Determining the share of S replaced by Se that yields a target mean nearest-neighbour distance in Zn2CdHgS4 (Pm)

The question considered here is which share of S replaced by Se brings the mean nearest-neighbour distance of Zn2CdHgS4 (Pm) to 2.4042 Å, to within 0.0060 Å. It is answered by calculations in the unnamed code with PBEsol. Runs were possible at 0, 25, 50, 75 and 100 % only, and the discussion below is confined to these settings.

The search begins at 50 %, where the result is 2.4174 Å.

This value is above the target, and a single run does not reveal in which direction the setting should change. A second calculation is therefore made at 100 %, giving 2.4905 Å.

The previous step took the value further from the target. Reversing direction, a run at 25 % yields 2.4014 Å.

As this value is within the tolerance of the target, the search is concluded, having required three runs in total.

Interpolation between the calculated points indicates that exactly 2.4042 Å would correspond to a setting of about 29.4 %.